### Adjusting biaxial strain in the (001) plane to set the maximum zone-centre phonon frequency without LO shift of Zr3HfO8 (P-4m2)

Objective: find the biaxial strain in the (001) plane at which the maximum zone-centre phonon frequency without LO shift of Zr3HfO8 (P-4m2) reaches 639 cm⁻¹ within 1 cm⁻¹. Each run is a PBEsol calculation in VASP. Runs are available only at the following settings: 0, +0.75, +1.5 and +2.25 %.

Run 1, at 0 %: 652 cm⁻¹. The first run used a setting at one end of the available range and gave a value above the target. Only settings on one side remain. The next run uses +0.75 % and gives 645 cm⁻¹. A straight line through the two most recent results crosses the target at approximately +1.39 %. Calculated at +1.5 %: 639 cm⁻¹. This meets the target within the tolerance, which concludes the search.